This memo covers a search through 8 crystals with the cubic perovskite structure for an effective electron mass of 0.25 mₑ, with a tolerance of 0.01 mₑ. I run GLLB-SC calculations in GPAW 26.7.0 on one candidate at a time. I did not relax the structures in this step. They had been relaxed with r2SCAN beforehand.

The table below lists the minimum direct gap of each candidate from earlier calculations.

| candidate | minimum direct gap (eV) |
|---|---|
| BaZrO3 | 6.35 |
| CsPbCl3 | 3.59 |
| CsPbI3 | 2.42 |
| HfPbO3 | 4.68 |
| CsPbF3 | 5.23 |
| RbPbBr3 | 2.92 |
| SnPbO3 | 4.64 |
| CsPbBr3 | 2.96 |

Earlier results for crystals with the cubic perovskite structure show that those with a larger minimum direct gap mostly have a larger effective electron mass. I used this to guide the choice.

1. First run: CsPbF3, giving 0.50 mₑ.
2. The value lies above the target, which points to a smaller minimum direct gap. The next candidate is CsPbI3, with 2.42 eV, and it yields 0.20 mₑ.
3. Linear estimate from the last two results: a minimum direct gap of about 2.89 eV. Nearest remaining candidate: RbPbBr3, with 2.92 eV. Result: 0.25 mₑ.

This crystal meets the criterion, so I stopped after three runs.